**Searching among crystals that contain aluminium for a prescribed Debye temperature**

We seek, among 11 crystals that contain aluminium, a crystal with a Debye temperature of 538 K to within 20 K. Each candidate is calculated in turn with PET-OMat-S, using UPET.

The mean atomic mass is already known for every candidate and is listed in the table below.

| candidate | mean atomic mass (u) |
|---|---|
| Zn2AlAgS4 (I-42m) | 49 |
| Al2PtIr (P4/mmm) | 110 |
| Ti5Al3N8 (C2/m) | 27 |
| AlIn5P6 (Pm) | 66 |
| Al4Ga4AsN7 (Cm) | 35 |
| AlGa2In2As5 (I-4m2) | 77 |
| La2VAlO6 (P4/mmm) | 45 |
| Sc3Al2InN6 (Cm) | 32 |
| AlB2AsP2 (I-4m2) | 31 |
| La2AlRuO6 (R-3) | 50 |
| Al6CoNi2 (P-31m) | 38 |

Earlier results for crystals that contain aluminium show that those with a higher mean atomic mass mostly have a lower Debye temperature. This guides the choice among the candidates.

The search starts with Al4Ga4AsN7, and the result is 613 K.

Since the result exceeds the target, we turn to a higher mean atomic mass and take La2VAlO6, with 45 u, which gives 545 K.

The value lies within the tolerance, so this is the crystal the search was meant to find.